Search among crystals that contain phosphorus for a target mean nearest-neighbour distance

The mean nearest-neighbour distance was to come to 2.7931 Å, within 0.0090 Å, for one of 9 crystals that contain phosphorus. The candidates were calculated singly with PW91 in SIESTA. The candidates, with their mean atomic mass as already known:

\begin{tabular}{lrr}
\hline
candidate & structure & mean atomic mass (u) \\
\hline
In3AsP2 & Imm2 & 80.22 \\
Al4As3P & Cm & 45.46 \\
Mg3P2 & Pn-3m & 26.97 \\
GaIn2Sb2P & P3m1 & 95.64 \\
Sc2PCl3 & P4/mmm & 37.87 \\
NbP & WC type & 61.94 \\
AlGaInP3 & P3m1 & 50.74 \\
Al2GaInAsP3 & Cm & 50.79 \\
In5Sb4P & R3m & 109.21 \\
\hline
\end{tabular}

The choice was guided by earlier results for crystals that contain phosphorus, in which a higher mean atomic mass mostly went with a larger mean nearest-neighbour distance.

For Sc2PCl3, the first candidate, the mean nearest-neighbour distance came out as 2.5409 Å. This was too low, so a crystal with a higher mean atomic mass came next: GaIn2Sb2P, whose mean atomic mass was 95.64 u. It gave 2.6641 Å. Too low, so the search moved to a higher mean atomic mass, choosing In5Sb4P at 109.21 u. It gave 2.7923 Å. Its result matched 2.7931 Å within the tolerance, which made it the crystal looked for.